Effective electron mass of crystals of space group Amm2 and selection of a candidate

Among 12 crystals of space group Amm2, a crystal with an effective electron mass of 0.518 mₑ ± 0.030 mₑ is sought. Candidates are calculated one after another using VASP at the PBE level.

For each candidate, the band gap has been obtained in earlier calculations. These values are listed here.

<table>
<tr><th>candidate</th><th>band gap (eV)</th></tr>
<tr><td>Ba2ScTaO6</td><td>1.59</td></tr>
<tr><td>Sr2ZrPbO6</td><td>0.68</td></tr>
<tr><td>Sr2HfPbO6</td><td>0.66</td></tr>
<tr><td>AlGa3As3P</td><td>0.69</td></tr>
<tr><td>Ga3InN4</td><td>0.65</td></tr>
<tr><td>ScNbSn2O6</td><td>2.36</td></tr>
<tr><td>MgCd2PbO4</td><td>0.98</td></tr>
<tr><td>Ag4SeS</td><td>0.69</td></tr>
<tr><td>CsK5S6</td><td>1.51</td></tr>
<tr><td>BaSrZr2O6</td><td>3.22</td></tr>
<tr><td>MgCd2HgTe4</td><td>0.34</td></tr>
<tr><td>Ca8Bi3SbO2</td><td>0.87</td></tr>
</table>

Earlier results for crystals of space group Amm2 show that those with a larger band gap mostly have a larger effective electron mass. This is used to guide the choice of candidates. The search begins with Ca8Bi3SbO2, giving 0.218 mₑ. To bring the value up, the next pick had a larger band gap. It was Ba2ScTaO6, whose band gap was 1.59 eV, and the result was 0.749 mₑ. Joining the last two results by a straight line, the target corresponds to a band gap of approximately 1.28 eV. The calculation for CsK5S6, the nearest remaining candidate at 1.51 eV, gave 0.545 mₑ. The target of 0.518 mₑ is thereby met within the tolerance, and this crystal is identified as the one sought.